At which pressure does the band gap of AlGaBN3 (P3m1) reach 3.36 eV, within 0.01 eV? Calculations with PBE in VASP 6.6.1 answer this question. Runs are restricted to 0, 1.5, 3, 4.5 and 6 GPa, and no intermediate settings can be computed.

The search begins at 0 GPa, which gives 3.19 eV. A value that is too low, from a first run at an extreme setting, leaves settings on one side only. Next in line was 1.5 GPa, which gave 3.23 eV.

The last two runs, joined by a straight line, point to about 6.4 GPa. Taking the nearest setting, 6 GPa, gives 3.36 eV. The target of 3.36 eV is met within the tolerance, and no further runs are needed.